**The lattice parameter c of HfO2 (P2_1/c) and the share of Hf replaced by Zr needed to reach a given value**

Using BEEF-vdW in VASP 6.6.1, we search for the share of Hf replaced by Zr at which the lattice parameter c of HfO2 (P2_1/c) equals 5.3623 Å to within 0.0030 Å. The calculations, however, can be carried out only at 0, 25, 50, 75 and 100 %, so any answer has to come from among these settings.

The search opens with a run at 75 %, which gives 5.3860 Å. We are above the target and need a second point to see which way to go. At 100 % the calculation gives 5.4018 Å. That step moved away from the target, so the next run is at 50 %, on the other side, and it yields 5.3711 Å. The straight line through the two most recent runs crosses the target at about 36 %. Taking the closest available setting, 25 %, we find 5.3568 Å. The neighbouring settings 25 % and 50 % give results on either side of the target of 5.3623 Å, yet neither falls within the tolerance. The closer of the two is 25 %, with 5.3568 Å, and a straight line between the two results would reach the target at about 35 %.